At which strain along [001] under uniaxial stress does the volume per atom of SiGe3C4 (P-43m) reach 11.380 Å³, within 0.010 Å³? Calculations with r2SCAN+D3(BJ) in VASP are used to find out. The available settings are limited to -1, 0, +1 and +2 %.

First up is 0 %, giving 11.402 Å³.

The value so far is too high. Since stretching a crystal usually gives it more volume, the next run uses -1 %, which gives 11.346 Å³.

The search ends without a match. The target of 11.380 Å³ falls between the results for the neighbouring settings -1 % and 0 %, and both miss the tolerance. 0 % comes closest with 11.402 Å³. Interpolating linearly puts the target at roughly -0.4 %.